Searching crystals of four elements for a chosen effective hole mass

The target is an effective hole mass of 0.31 mₑ, within 0.04 mₑ, and the candidates are 13 crystals of four elements. Calculations with LDA in CP2K 2026.2 are run for one of them at a time. Earlier calculations give the minimum direct gap of each candidate, as listed below.

```
candidate,minimum direct gap (eV)
ScAl2In2N5 (R3m),1.27
Y2ScAlO6 (P-6m2),3.07
Sc2AlInN4 (Cmmm),0.77
Sc2Al2GaN5 (R-3m),1.46
AlGaInP3 (Imm2),1.40
MgZn2CdO4 (P3m1),0.51
Sc2GaBN4 (Pm),1.75
Y2GaBN4 (Pm),1.79
MgAg2GeSe4 (I-4),0.34
Mg2GeSnO4 (Cm),1.77
Mg2TiSiO6 (R3),3.56
ZnCdSn2O4 (Imm2),1.02
ScSb3Te2Se4 (R3m),0.48
```

In earlier results for crystals of four elements, the minimum direct gap and the effective hole mass mostly rise together: a larger minimum direct gap tends to come with a larger effective hole mass. This informs which candidate we take.

1. Our first choice is Sc2GaBN4. The result is 1.10 mₑ.
2. We are above the target, so we move to a smaller minimum direct gap and take ScSb3Te2Se4 (0.48 eV). The result is 0.28 mₑ.

That matches the target of 0.31 mₑ, so this crystal is the one sought.